A density of 5.70 g/cm³, with a tolerance of 0.30 g/cm³, is to be found among 14 crystals that contain lutetium. Each candidate is calculated separately with AM05 in SIESTA.

The following table lists the mean atomic mass of the candidates, which is known beforehand.

```
candidate,structure,mean atomic mass (u)
LuAuGe,P6_3mc,148
Lu2Zn17,R-3m,77
LuNbO4,P2/c,55
LaLuN2,P4/mmm,85
NaLu2AgO4,I-4m2,68
LuScP2O8,I-4m2,34
LuNiSb,half-Heusler,118
NaLu2CuO4,I-4m2,63
SrLuCuS3,Cmcm,70
LuF3,ReO3 type,58
LaLuO3,P3m1,72
LuAu,CsCl type,186
LuYZn17,R3m,72
Lu2CoRu5B4,Cmmm,80
```

Previous results on crystals that contain lutetium were used as a guide. For these, a higher mean atomic mass has mostly been accompanied by a higher density.

The search begins with LuScP2O8. Its density comes out as 5.16 g/cm³.

As the result is below the target, LuF3 was chosen next for its higher mean atomic mass (58 u). This gives 4.92 g/cm³.

With LuF3, the value moved away from the target, which the rule of thumb did not predict. Mean atomic mass therefore does not account for everything, and more candidates are tried. To bring the result up, SrLuCuS3 was tried, having a higher mean atomic mass of 70 u. It gives 5.70 g/cm³.

This crystal meets the tolerance and is the one that was looked for.